### Finding a crystal with a wanted basal-plane phonon-limited resistivity at 300 K among crystals of space group P3m1

Sought: a crystal among 13 crystals of space group P3m1 with a basal-plane phonon-limited resistivity at 300 K of 18 μΩ cm, to within 2 μΩ cm. Calculations use r2SCAN in the unnamed plane-wave code, one candidate after another.

Earlier calculations supply the Fermi velocity for all candidates, which are listed here.

| candidate | mean Fermi velocity (×10⁵ m/s) |
|---|---|
| HfNbN | 4.05 |
| AlNiRh | 4.84 |
| PtTeSe | 4.51 |
| TiNbN | 3.31 |
| TaNbSi | 5.31 |
| ZrNbN | 4.13 |
| InAg2Au | 11.53 |
| NbVBC | 5.53 |
| HfMoPC | 3.18 |
| TaWC | 6.96 |
| TaMoAsC | 3.02 |
| WMoSiC | 4.60 |
| HfMoCO | 2.28 |

Earlier results for crystals of space group P3m1 show that those with a higher Fermi velocity mostly have a lower basal-plane phonon-limited resistivity at 300 K, and this guides the choice. The first calculation, for HfMoPC, gives 50 μΩ cm. The result is too high. Next is TaWC, whose Fermi velocity is higher at 6.96 ×10⁵ m/s, and it gives 13 μΩ cm. A straight line through the last two results puts the target at a Fermi velocity of about 6.45 ×10⁵ m/s. Of those left, NbVBC comes nearest (5.53 ×10⁵ m/s), and it gives 15 μΩ cm. The last two results, joined by a straight line, suggest a Fermi velocity of about 3.39 ×10⁵ m/s. Among the remaining crystals, TiNbN at 3.31 ×10⁵ m/s is closest. It gives 40 μΩ cm. By a straight line through the last two results, the target lies at a Fermi velocity of roughly 5.26 ×10⁵ m/s. Next is TaNbSi (5.31 ×10⁵ m/s), with a result of 19 μΩ cm. It is therefore the crystal that was sought, and no further candidates need checking.